### Selecting a crystal from crystals of two elements by its minimum direct gap

I search 9 crystals of two elements for a minimum direct gap of 1.229 eV, within 0.300 eV, calculating each candidate in turn with HSE06 in VASP. Before these calculations, I relaxed the crystal structures with r2SCAN+rVV10.

The table below lists the mean atomic mass of each candidate, which is already known.

| candidate | mean atomic mass (u) |
|---|---|
| PtO2 (CdI2 type) | 76 |
| ZnSe (P4/nmm) | 72 |
| CO2 (rutile) | 15 |
| CsF (rock salt) | 76 |
| CrF6 (R-3) | 24 |
| PtS2 (CdI2 type) | 86 |
| Se2C (Cmce) | 57 |
| PbSe (P6_3mc) | 143 |
| Se2C (Pa-3) | 57 |

In earlier results for crystals of two elements, the minimum direct gap mostly went down when the mean atomic mass went up. This guides the search.

I start with CO2, which gives 8.959 eV. Too high, so I move to a higher mean atomic mass and pick PbSe (143 u). The result is 0.379 eV. That is too low, so I take a crystal with a lower mean atomic mass next: PtS2, whose mean atomic mass is 86 u. It gives 1.623 eV. I did not find a suitable crystal. Based on the results and the guiding rule, the target of 1.229 eV calls for a mean atomic mass between 86 u and 143 u, and the candidates not yet computed all lie outside that range. Over three runs, the closest result was for PtS2, with 1.623 eV.